Calculations with PBEsol, performed in VASP, are used to determine the biaxial strain in the (001) plane at which the mean nearest-neighbour distance of V3Fe3Co2 (P-4m2) equals 2.4284 Å to within 0.0008 Å. Calculations are available only at the following settings: -0.5, 0, +0.5 and +1 %.

Starting at 0 %, one obtains 2.4307 Å. The result up to this point is too high. Given that stretching a crystal usually moves its atoms apart, the setting -0.5 % is examined next. It gives 2.4266 Å. The adjacent settings -0.5 % and 0 % enclose the target of 2.4284 Å between their results, and no further setting lies between them. Neither result is within the tolerance. The closest result is that of -0.5 %, 2.4266 Å, and a straight line between the two reaches the target near -0.28 %.